At what biaxial strain in the (0001) plane does the effective hole mass of AlGa3O6 (R3) come to 1.40 mₑ, within 0.01 mₑ? Calculations with PBE in the unnamed plane-wave code answer this. The available settings are limited to -2, -1, 0, +1 and +2 %.

At 0 %, the first calculation yields 1.53 mₑ. Too high so far. To see which way the value moves, we make a second run at -1 %, which gives 1.43 mₑ. The change helped but fell short, so we continue in the same direction to -2 %, which yields 1.38 mₑ. Neither -2 % nor -1 %, which are neighbours among the settings, gives a result within the tolerance, although the target of 1.40 mₑ lies between their results. The closest is -2 %, with 1.38 mₑ. A straight line between the two points reaches the target at about -1.6 %.